Adjustment of the biaxial strain in the (010) plane for a chosen maximum atomic spin moment of Mn2FeNi4Pt (Pmm2)

This section determines the biaxial strain in the (010) plane at which Mn2FeNi4Pt (Pmm2) has a maximum atomic spin moment of 3.604 μB, to within 0.006 μB, using r2SCAN calculations in VASP 6.6.1. All structures had first been relaxed using PBEsol. I could run the calculations only at the following settings: -3, -1.5, 0, +1.5 and +3 %.

At 0 %, the first calculation yielded 3.641 μB.

The value was too high. Since one run alone does not indicate the direction, a second run followed at -3 %, giving 3.561 μB.

A linear estimate from the last two results puts the target near -1.4 %. I used the closest available setting, -1.5 %, which gave 3.607 μB.

This falls within the tolerance, and the search was complete.